The question here is which pressure brings the lattice parameter c of AlGa5As4P2 (R3) to 19.2012 Å, with a tolerance of 0.0200 Å. The runs were done with PBEsol in VASP 6.6.1. Keep in mind that runs can be done only at 0, 2, 4 and 6 GPa.

Our first run is at 0 GPa. It yields 19.4826 Å.

Because pressure usually shortens the lattice parameters, a value that is too high calls for 4 GPa next. This run gives 19.1889 Å. This is within the tolerance, so the search ends here.